Finding the biaxial strain in the (10-10) plane that gives LiPd (WC type) a chosen density

Our target is a density of 6.39 g/cm³ for LiPd (WC type), with a tolerance of 0.02 g/cm³. The setting we vary is the biaxial strain in the (10-10) plane, and each run uses PBE in GPAW. Only the settings -1.5, 0, +1.5 and +3 % can be used for runs.

At -1.5 %, the first calculation gives 6.77 g/cm³. So far the result is too high, and stretching a crystal usually lowers its density. The search therefore moves to +1.5 %, on the side that corrects this, and obtains 6.51 g/cm³. The linear estimate from the last two runs is about +2.9 %, so the next run is at +3 %, the nearest available setting. It gives 6.39 g/cm³. Since this is close enough to 6.39 g/cm³, within the tolerance, no further runs are needed. The search took three runs in total.

All runs described so far are summarized below, listed in the order they were performed.

\begin{tabular}{lr}
\hline
strain (\%) & density (g/cm³) \\
\hline
-1.5 & 6.77 \\
1.5 & 6.51 \\
3 & 6.39 \\
\hline
\end{tabular}